Sr2Ti2Se3O3 (Cmmm): the pressure required for a given mean nearest-neighbour distance

Calculations with PBE in VASP were used to find the pressure at which Sr2Ti2Se3O3 (Cmmm) has a mean nearest-neighbour distance of 2.3367 Å, within 0.0020 Å. Only 0, 1.5, 3, 4.5 and 6 GPa are available as settings for these runs.

The search was started at 0 GPa, where 2.3691 Å was obtained. So far the value is too high. The next setting, 1.5 GPa, was picked on the side indicated by the fact that pressure usually brings the atoms closer together, and it gave 2.3573 Å. A straight line through the last two results gives about 4.1 GPa for the target. The nearest available setting is 4.5 GPa, which gave 2.3362 Å. This lies within the tolerance, and the search was stopped after three runs.